For RbAlPBr (Cc), the mean nearest-neighbour distance depends on the biaxial strain in the (100) plane. The search seeks a mean nearest-neighbour distance of 2.657 Å, within 0.001 Å. The calculations use VASP 6.6.1 with PBE+D3(BJ). The possible settings are 0, +0.5, +1 and +1.5 %. Values between them were not calculated.

At 0 %, the first result is 2.647 Å. The last result was too low. In general, stretching a crystal usually moves its atoms apart. This led to +0.5 % as the next setting, with a result of 2.651 Å.

The step went in the right direction but fell short. At +1.5 %, further along, the value is 2.657 Å. This is close enough to the target. The search took three runs in all.